Among 13 crystals that contain silver, we look for one with a transverse speed of sound of 2.494 km/s within 0.030 km/s, calculating the transverse speed of sound with EAM in LAMMPS 22 Jul 2025 for one candidate at a time.

The table below lists the known mean atomic mass of every candidate.

| candidate | mean atomic mass (u) |
|---|---|
| Ni3CuAg2 (P3m1) | 75.9 |
| MgAg2 (cubic Laves) | 80.0 |
| Co4Ag3Pd (R-3m) | 83.2 |
| CoAg3 (Cu3Au type) | 95.6 |
| Ag5Pt (P-3m1) | 122.4 |
| Co5Ni4Ag (P3m1) | 63.7 |
| Ag2Mo (Immm) | 103.9 |
| AgPt (P4/mmm) | 151.5 |
| Co5CuAg2 (P3m1) | 71.7 |
| CoAg3 (Pmmm) | 95.6 |
| Al7Ag (Cmmm) | 37.1 |
| CoCuAg2 (P4mm) | 84.6 |
| Co2Cu2Ag (R-3m) | 70.6 |

The choice follows a trend from earlier results for crystals that contain silver: where the mean atomic mass is higher, the transverse speed of sound is mostly lower.

1. The first candidate is Co2Cu2Ag, and its transverse speed of sound comes out as 2.005 km/s.
2. This is too low, so we turn to a crystal with a lower mean atomic mass: Al7Ag, with 37.1 u, which gives 2.667 km/s.
3. This is too high, so we turn to a crystal with a higher mean atomic mass: Co5Ni4Ag, with 63.7 u, which gives 2.514 km/s.

The value lies within the tolerance, so this is the crystal in question and no further candidates need checking.